## Crystals of space group Immm with a prescribed formation energy

The search covers 15 crystals of space group Immm, with a formation energy of -0.9184 eV/atom, within 0.0700 eV/atom, as the aim. One candidate at a time is calculated with PBE in VASP. Earlier calculations give the mean nearest-neighbour distance of each candidate, as listed in the table below.

```json
[
  {"candidate": "CoPt2Si6", "mean nearest-neighbour distance (Å)": 2.3668},
  {"candidate": "Mg2SnO3", "mean nearest-neighbour distance (Å)": 2.1380},
  {"candidate": "HgPb2S3", "mean nearest-neighbour distance (Å)": 2.8404},
  {"candidate": "Hf2TaC3", "mean nearest-neighbour distance (Å)": 2.2763},
  {"candidate": "MgPb2TeSe2", "mean nearest-neighbour distance (Å)": 2.9726},
  {"candidate": "HfTi4N5", "mean nearest-neighbour distance (Å)": 2.1328},
  {"candidate": "Zr2InN3", "mean nearest-neighbour distance (Å)": 2.3115},
  {"candidate": "Sc2AlN3", "mean nearest-neighbour distance (Å)": 2.1413},
  {"candidate": "Cs2TaAsP", "mean nearest-neighbour distance (Å)": 2.9046},
  {"candidate": "Cs2HfAsP", "mean nearest-neighbour distance (Å)": 2.9670},
  {"candidate": "CdPb2Se3", "mean nearest-neighbour distance (Å)": 2.9432},
  {"candidate": "HfMoGe2", "mean nearest-neighbour distance (Å)": 2.6445},
  {"candidate": "Cs2ZrAsP", "mean nearest-neighbour distance (Å)": 2.9852},
  {"candidate": "ZrTi2Ta2N5", "mean nearest-neighbour distance (Å)": 2.1740},
  {"candidate": "Sr2PdO3", "mean nearest-neighbour distance (Å)": 2.1886}
]
```

Among crystals of space group Immm, a larger mean nearest-neighbour distance has mostly come with a higher formation energy in earlier results, which guides the selection. Starting with Cs2HfAsP, the result is -0.2322 eV/atom. Since the result is too high, HfMoGe2 is taken next, with its smaller mean nearest-neighbour distance of 2.6445 Å. It gives -0.1750 eV/atom. For HfMoGe2, the result departs from the target despite the rule of thumb. The mean nearest-neighbour distance is evidently not the only factor, and the search proceeds. Since the result is too high, Hf2TaC3 is taken next, with its smaller mean nearest-neighbour distance of 2.2763 Å. It gives -0.9277 eV/atom. This is the crystal in question, and no further candidates need be examined.